Task: find the strain along [001] under uniaxial stress at which BaAg2SnSe4 (I222) has a uniaxial stress of 0.6 GPa (tolerance 0.1 GPa). Method: PBE, in VASP 6.6.1. Runs can be made only at -3, -1.5, +1.5 and +3 %.

Run 1 (-1.5 %): -0.4 GPa. The value so far is too low. Since more stretching needs more tensile stress, the next setting is +1.5 %, on the side this indicates. It gives 0.3 GPa. A straight line through the last two runs reaches the target at about +2.8 %. The nearest available setting is +3 %, which gives 0.6 GPa. The result lies within the tolerance around the target 0.6 GPa. The search stops after three runs.